Determination of the shear strain between [100] and [001] that yields a prescribed mean nearest-neighbour distance in WGe2 (I4/mmm)

The shear strain between [100] and [001] at which the mean nearest-neighbour distance of WGe2 (I4/mmm) reaches 2.678 Å, within 0.001 Å, is sought here by calculations with PBEsol in GPAW. The settings considered here are restricted to 0, +1.5, +3 and +4.5 %.

The first run, at +3 %, yields 2.668 Å. The value is too low. To determine which way the setting should be changed, a further run is performed at +1.5 %, which gives 2.674 Å. A straight line through the last two runs reaches the target at about +0.5 %. The nearest available setting, 0 %, gives 2.678 Å. The target is thus reached within the tolerance, and the search was completed after three runs.

The calculations are summarised below in the order of their execution.

\begin{tabular}{lr}
\hline
strain (\%) & mean nearest-neighbour distance (Å) \\
\hline
3 & 2.668 \\
1.5 & 2.674 \\
0 & 2.678 \\
\hline
\end{tabular}